From 9 crystals that contain yttrium, a crystal with a minimum direct gap of 1.36 eV, within 0.30 eV, was sought. Each candidate was calculated individually with G0W0@PBEsol in VASP. These calculations were performed on structures previously relaxed with r2SCAN. The following table gives the mean atomic mass of each candidate, which was available beforehand.

\begin{tabular}{lrr}
\hline
candidate & structure & mean atomic mass (u) \\
\hline
YScIn2N4 & Cm & 52.44 \\
Na3YF6 & Fm-3m & 27.19 \\
Ba2YNbO6 & Fm-3m & 55.25 \\
YTlS2 & R-3m & 89.35 \\
YInF6 & P4/mmm & 39.71 \\
YNbO4 & Cmmm & 40.97 \\
YN & rock salt & 51.46 \\
YAgTeS & Pmm2 & 89.11 \\
Y3AlInN5 & Cm & 47.86 \\
\hline
\end{tabular}

Earlier results for crystals that contain yttrium had shown a tendency for those with a higher mean atomic mass to have a smaller minimum direct gap, and the search made use of this. Starting with Na3YF6, we obtained 9.07 eV. The result was too high, so a crystal with a higher mean atomic mass was chosen next: YAgTeS, with a mean atomic mass of 89.11 u. It gave 1.30 eV. This matched the target of 1.36 eV within the tolerance, so this crystal was the one being looked for.